For ZrHfO4 (Pmmn), the question was at which biaxial strain in the (001) plane its strain normal to the plane would equal -0.574 %, to within 0.070 %. Runs with LDA in VASP 6.6.1 were made to answer it. Runs could be performed only at -1.6, -0.8, +0.8 and +1.6 %.

Starting at -1.6 %, the first result was 0.773 %. The value so far was too high. Since a crystal that is stretched in a plane usually gets thinner across it, the next run used -0.8 %, which gave 0.373 %. A linear estimate from the last two runs put the target at about +1.09 %, so the next run was made at the nearest available setting, +0.8 %. It gave -0.330 %. A straight line through the last two runs reached the target at about +1.36 %. The nearest available setting was +1.6 %, which gave -0.619 %. The search was therefore finished, having reached -0.574 % within the tolerance.